## Finding the share of Li replaced by Ca at which LiAg (CsCl type) reaches a target volume per atom

We want a volume per atom of 23.41 Å³ for LiAg (CsCl type), within 0.50 Å³. The setting to change is the share of Li replaced by Ca. All runs are PBE calculations in the unnamed code. The choice is limited to 0, 33.3, 66.7 and 100 %. A run at a setting in between is not possible.

We start at 100 %. The result is 25.76 Å³.

We started at an extreme setting. The value there is too high. This leaves settings on one side only. Next comes 66.7 %, with a result of 23.50 Å³. That is close enough. 66.7 % gives 23.50 Å³, which matches the target of 23.41 Å³.